# Volume per atom of PbTe (rock salt) as a function of pressure

The aim is the pressure at which PbTe (rock salt) has a volume per atom of 32.236 Å³, within 0.060 Å³. Runs with PBEsol in VASP are used to find it. Runs are available only at 0, 0.5, 1, 1.5 and 2 GPa.

The run at 0 GPa comes first and gives 33.450 Å³. So far the value was too high. The next setting, 0.5 GPa, lies on the side indicated by the fact that pressure lowers the volume per atom. Its result was 33.083 Å³. A straight line through the last two runs reaches the target at about 1.65 GPa. The nearest available setting, 1.5 GPa, gives 32.425 Å³. A linear estimate from the last two results puts the target near 1.79 GPa. The closest setting is 2 GPa, which gives 32.117 Å³. No available setting meets the target of 32.236 Å³. The results for the neighbouring settings 1.5 GPa and 2 GPa bracket it, but both lie outside the tolerance. 2 GPa comes closest, at 32.117 Å³. A straight line between the two results crosses the target near 1.81 GPa.